The aim is to find the biaxial strain in the (001) plane at which the band gap of RuSO (Pmn2_1) equals 1.278 eV to within 0.006 eV. Calculations were performed with PBEsol in VASP. Within this data set, the setting takes the values -1.6, -0.8, 0, +0.8 and +1.6 % only.

Starting at 0 %, the calculation gives 1.261 eV. The result lies below the target. A second run at +1.6 %, needed to establish the direction, gives 1.299 eV. A linear estimate based on the last two runs gives about +0.72 %. Of the available settings, +0.8 % is closest. It yields 1.290 eV. The search ends without a setting within the tolerance. The target of 1.278 eV falls between the results at 0 % and +0.8 %, which are neighbours. Of these, +0.8 % comes closest with 1.290 eV. A linear estimate puts the target at about +0.47 %.